Which of the films with (11-20) faces has the desired electron affinity?

Calculations with PBE in VASP are used to identify which of 10 films with (11-20) faces reaches an electron affinity of 3.059 eV, within 0.070 eV. The candidates are treated one at a time. Each candidate's band gap is known from earlier work of this kind and is shown in the following table.

| candidate | crystal structure | film | band gap (eV) |
|---|---|---|---|
| Rb2SnF6(11-20) | P-3m1 | 9.3 Å | 4.88 |
| PdTeSe(11-20) | P3m1 | 4.0 Å | 0.42 |
| Ge4SnC(11-20) | P3m1 | 3.9 Å | 0.28 |
| Al3Ga2SbAs4(11-20) | R3m | 8.3 Å | 0.98 |
| Cd2Hg2SeS3(11-20) | P3m1 | 6.4 Å | 1.58 |
| CaZrCu2Sn2(11-20) | R3m | 4.5 Å | 0.25 |
| Li3P(11-20) | P6_3/mmc | 6.3 Å | 0.99 |
| ScAlN2(11-20) | R3m | 11.5 Å | 1.89 |
| GaAlN2(11-20) | R-3m | 8.9 Å | 0.37 |
| LiAlO2(11-20) | R-3m | 5.6 Å | 3.50 |

The choice of candidates is guided by a trend seen in earlier results for films with (11-20) faces, in which a larger band gap is mostly accompanied by a smaller electron affinity.

Beginning with PdTeSe(11-20), the electron affinity is found to be 4.062 eV.

With the value above the target, ScAlN2(11-20) is chosen for its larger band gap of 1.89 eV. Its result is 2.228 eV.

Linear estimation gives a band gap of about 1.22 eV for the target. Among the candidates left, Li3P(11-20) lies nearest at 0.99 eV, and its result is 3.101 eV.

Li3P(11-20), with 3.101 eV, is the crystal sought, found after three runs.